A target Fermi velocity among crystals of space group F-43m that contain tin

Question: which of 11 crystals of space group F-43m that contain tin has a Fermi velocity of 11.33 ×10⁵ m/s, within 0.30 ×10⁵ m/s? We calculate the Fermi velocity with r2SCAN in VASP 6.6.1, one candidate at a time. The crystal structures were relaxed beforehand with PBEsol, a different method from the one used here.

The table lists the known mean atomic mass of each candidate.

\begin{tabular}{lr}
\hline
candidate & mean atomic mass (u) \\
\hline
NiCuAgSn & 87.20 \\
LiMgPtSn & 86.26 \\
CuAgPtSn & 121.30 \\
MnFeCoSn & 72.11 \\
MgZrRuSn & 83.83 \\
MgInAgSn & 91.43 \\
CuAgAuSn & 121.77 \\
CuAgPdSn & 99.14 \\
LiMgPdSn & 64.09 \\
CoCuAgSn & 87.26 \\
MgAgHgSn & 112.87 \\
\hline
\end{tabular}

The choice is guided by earlier results for crystals of space group F-43m that contain tin, in which a higher mean atomic mass mostly meant a higher Fermi velocity. We start with MgInAgSn, which gives 9.21 ×10⁵ m/s. Below target. Next is CuAgPdSn, with a higher mean atomic mass of 99.14 u. Result: 11.26 ×10⁵ m/s. CuAgPdSn: 11.26 ×10⁵ m/s, on target. In total, two runs.